# Locating a desired value of mean nearest-neighbour distance among crystals that contain nitrogen

The question is which of 13 crystals that contain nitrogen has a mean nearest-neighbour distance of 2.180 Å, within 0.010 Å. The mean nearest-neighbour distance is calculated with SevenNet-0 in SevenNet, one candidate at a time.

The candidates are listed below together with their known mean atomic masses.

| candidate | structure | mean atomic mass (u) |
|---|---|---|
| ZrTiVN3 | P3m1 | 38.7 |
| HfNb2N3 | I4/mmm | 67.7 |
| Ca2H3NO6 | P-62m | 16.1 |
| Ta2CN | P4/nmm | 97.0 |
| YScAl2N4 | Fmmm | 30.5 |
| Al3GaAs3N | Cm | 48.7 |
| KMnCuN2 | P-4m2 | 37.1 |
| ScAlIn2N4 | Cmmm | 44.7 |
| MgSc2N2F2 | F-43m | 25.7 |
| ScGa2InN4 | P-42m | 44.4 |
| Al6PN5 | P3m1 | 21.9 |
| WMo2N3 | P6_3/mmc | 69.6 |
| Al3Ga2In3N8 | P3m1 | 42.3 |

The choice was guided by earlier results for crystals that contain nitrogen, in which a higher mean atomic mass usually accompanied a larger mean nearest-neighbour distance. For Al3GaAs3N, the first crystal calculated, the mean nearest-neighbour distance is 2.166 Å. The value being too low, the search turns to HfNb2N3, which has a higher mean atomic mass (67.7 u). Its calculated value is 2.179 Å. Its result meets the target of 2.180 Å within the tolerance, which identifies it as the crystal sought.